Tuning the density of states near the Fermi level of TaNb (CsCl type) by share of Ta replaced by Mo

This section asks which share of Ta replaced by Mo gives TaNb (CsCl type) a density of states near the Fermi level of 0.6 states/eV per atom, within 0.1 states/eV per atom, and answers it with rSCAN calculations in VASP 6.6.1. All structures used here had first been relaxed with PBEsol. Calculations can be done at 0, 33.3, 66.7 and 100 % and at no other setting.

The search begins at 66.7 %, with a result of 0.8 states/eV per atom. The value is too high. Since a single run does not show the direction, a second one follows at 0 % and gives 1.3 states/eV per atom. A straight line through the two latest results crosses the target near 93 %. The closest available setting is 100 %, and it yields 0.6 states/eV per atom. This agrees with 0.6 states/eV per atom to within the tolerance, and the search is complete.

The following table gives each of these runs in order of execution.

```
share replaced (%)	DOS within 0.4 eV of the Fermi level (states/eV per atom)
66.7	0.8
0	1.3
100	0.6
```